**Search for the biaxial strain in the (100) plane that gives CaC2 (I4/mmm) the wanted mean nearest-neighbour distance**

The aim is to find the biaxial strain in the (100) plane at which CaC2 (I4/mmm) has a mean nearest-neighbour distance of 1.7169 Å (within 0.0010 Å), using optB88-vdW calculations carried out with VASP 6.6.1. Only the settings 0, +0.8, +1.6 and +2.4 % were accessible in the calculations.

Starting at 0 %, the calculation yields 1.6902 Å. The value obtained so far is too low. Since stretching a crystal usually moves its atoms apart, the next run uses +0.8 %, which gives 1.6992 Å. From a straight line through the two most recent results, the target should be met at roughly +2.37 %. At +2.4 %, the nearest available setting, the result is 1.7172 Å. The result meets the target of 1.7169 Å within the tolerance, which ends the search.